## The strain along [1-100] under uniaxial stress that gives AlInP2 (P3m1) a chosen minimum direct gap

At what strain along [1-100] under uniaxial stress does AlInP2 (P3m1) have a minimum direct gap of 1.098 eV, within 0.009 eV? LDA runs in CP2K 2026.2 are used to find out. All crystals were relaxed with PBEsol first. Runs are possible only at 0, +1, +2 and +3 %.

The first run, at 0 %, gives 1.148 eV.
Already at an end of the range, the first run gave a value that is too high. That leaves settings on one side only. Next is +1 %, which gives 1.097 eV.
That is within the tolerance of the target, so the search ends.
Interpolation between the runs puts exactly 1.098 eV at roughly +0.98 %.